**Dependence of the volume per atom of Al3SbAsP (Cm) on biaxial strain in the (001) plane**

The question addressed here is at which biaxial strain in the (001) plane the volume per atom of Al3SbAsP (Cm) reaches 25.69 Å³, within 0.06 Å³. It is answered by SevenNet-l3i5 calculations in SevenNet 0.13.0. Calculations can be carried out only at 0, +1.5, +3 and +4.5 %.

The search begins at 0 %, where the value is 24.84 Å³. The current value is too low. It is known that stretching a crystal usually gives it more volume. The search therefore moves to +1.5 %, which yields 25.25 Å³. A linear estimate from the last two runs gives about +3.1 %. Since +3 % is the nearest available setting, it is used next, yielding 25.65 Å³. The target, 25.69 Å³, is thus reached within the tolerance after three runs.